To find which of 12 crystals of four elements reaches a minimum direct gap of 1.24 eV within 0.20 eV, we ran HSE06 calculations in VASP 6.6.1, one candidate at a time. All calculations started from structures that had been relaxed with r2SCAN. We used the known mean atomic mass of the candidates, listed here.

```
candidate              mean atomic mass (u)
CaCdC2O6 (R-3)                        27.25
Ba3ZrSn2O9 (P-3m1)                    58.98
Ca2ScSbO6 (P4/mmm)                    34.29
SrPbPBr (Pmm2)                       101.42
AlGaBiAs (I2_12_12_1)                 95.15
Ca2ScTaO6 (P4/mmm)                    40.21
MgCu2SnS4 (I-42m)                     49.79
Cs2LiScCl6 (R-3m)                     53.04
MgZn2TeSe2 (P3m1)                     73.43
LaYSc2O6 (Cm)                         41.37
NaLaZr2O6 (Fm-3m)                     44.03
La2LuTaO7 (Cmmm)                      67.79
```

The choice followed earlier results for crystals of four elements, in which a higher mean atomic mass was mostly accompanied by a smaller minimum direct gap.

A first calculation for CaCdC2O6 gave 6.37 eV. Since the result was too high, we chose AlGaBiAs, with a higher mean atomic mass (95.15 u). Its result was 0.55 eV. Too low. The next candidate, MgZn2TeSe2, had a lower mean atomic mass of 73.43 u and came out at 1.46 eV. The search ended without a match. Based on the results so far and the rule that guided the search, the wanted crystal should have had a mean atomic mass between 73.43 u and 95.15 u, but none of the untried candidates fell in that range. The closest result was that of MgZn2TeSe2, at 1.46 eV.